Goal: among 11 crystals of two elements, find one with a volume per atom of 12.68 Å³ within 0.70 Å³. Each candidate is calculated in turn with SevenNet-l3i5+D3(BJ) using SevenNet 0.13.0.

Already known for every candidate is its mean atomic mass, given here.

| candidate | mean atomic mass (u) |
|---|---|
| SnO2 (P3_121) | 50.2 |
| CrBr2 (P-1) | 70.6 |
| HfO2 (fluorite) | 70.2 |
| GaSe (P6_3/mmc) | 74.3 |
| Ge3N4 (Fd-3m) | 39.1 |
| SiSn (Pmma) | 73.4 |
| EuH2 (Pnma) | 51.3 |
| ZnO (P4_2/mnm) | 40.7 |
| K2Te (antifluorite) | 68.6 |
| SiO2 (fluorite) | 20.0 |
| GaSe (P-6m2) | 74.3 |

Among crystals of two elements, earlier results show that a higher mean atomic mass mostly goes with a larger volume per atom, and the choice follows this.

A first calculation, for SiO2, returns 7.89 Å³. Below target, so the search moves to a higher mean atomic mass: Ge3N4 at 39.1 u gives 10.07 Å³. With the value too low, ZnO is tried next for its higher mean atomic mass of 40.7 u. Result: 12.71 Å³. This is the crystal that was looked for. It meets 12.68 Å³, and the search needed three runs.